Candidates: 9 crystals that contain silver. The formation energy of each is calculated in turn with PBEsol in Quantum ESPRESSO 7.5 until one reaches 0.29 eV/atom within 0.07 eV/atom. Each candidate's mean atomic mass is available in advance, as listed:

```
candidate,structure,mean atomic mass (u)
Ag2PdSnO4,I-4m2,63
LiAg3,P6_3/mmc,83
LiAg2F4,spinel,43
Co6Ag5Ru3,P3m1,85
MnAgGe,I4/mmm,78
Na6LiAgS4,C2/m,32
Ca2AgSb,Heusler,77
Na2ScAgF6,Fm-3m,31
Ca3Ag3AsP2,P-6,65
```

Within crystals that contain silver, earlier results link a higher mean atomic mass to a higher formation energy in most cases. The selection relies on this.

1. The first candidate is LiAg3, with a formation energy of -0.13 eV/atom.
2. The result is below the target, so the next candidate has a higher mean atomic mass: Co6Ag5Ru3, at 85 u. It gives 0.29 eV/atom.

This crystal is the one sought. The search is complete.